The aim of this part is to find the thickness of a film with (10-10) faces at which the mean nearest-neighbour distance of Zr2AlN (P6_3/mmc) reaches 2.31 Å, to within 0.01 Å, using PET-OMAD-S calculations in UPET. Only the settings 5.6, 8.4, 11.2 and 14 Å were available for the runs.

Starting at 8.4 Å, the calculation returns 2.34 Å.

Because the value is too high and the direction is not yet known, the next run was made at 5.6 Å, and it gives 2.31 Å.

As this falls within the allowed deviation from 2.31 Å, the search stopped here, having taken two runs in total.